### Which of the crystals that contain terbium has the wanted elastic constant C11

This entry searches 10 crystals that contain terbium for one with an elastic constant C11 of 87.90 GPa, within 8.00 GPa. Each candidate is calculated in turn with PET-OMat-S in UPET. The mean nearest-neighbour distance of each candidate comes from earlier calculations and is collected in the following table.

```json
[
  {"candidate": "TbLuTe2 (R-3m)", "mean nearest-neighbour distance (Å)": 3.04},
  {"candidate": "TbYGa4 (P6/mmm)", "mean nearest-neighbour distance (Å)": 2.69},
  {"candidate": "TbO (rock salt)", "mean nearest-neighbour distance (Å)": 2.42},
  {"candidate": "TbN (rock salt)", "mean nearest-neighbour distance (Å)": 2.47},
  {"candidate": "TbYZr2Cu4Ru4 (P3m1)", "mean nearest-neighbour distance (Å)": 2.71},
  {"candidate": "TbCoAgB2 (I-4m2)", "mean nearest-neighbour distance (Å)": 2.19},
  {"candidate": "TbYZn4 (P6/mmm)", "mean nearest-neighbour distance (Å)": 2.76},
  {"candidate": "TbNiSb (half-Heusler)", "mean nearest-neighbour distance (Å)": 2.76},
  {"candidate": "TbBi (rock salt)", "mean nearest-neighbour distance (Å)": 3.18},
  {"candidate": "TbGaAg2 (Heusler)", "mean nearest-neighbour distance (Å)": 2.96}
]
```

Among crystals that contain terbium, a larger mean nearest-neighbour distance has mostly gone with a lower elastic constant C11 in earlier results. That is a useful guide for picking the next candidate. The search starts with TbCoAgB2, which gives 205.12 GPa. That is too high, so the next candidate has a larger mean nearest-neighbour distance: TbYGa4, with 2.69 Å. It gives 163.55 GPa. Since the result is above the target, a crystal with a larger mean nearest-neighbour distance comes next. TbGaAg2, at 2.96 Å, gives 81.02 GPa. That matches 87.90 GPa within the tolerance, so this crystal is the one sought, found after three runs.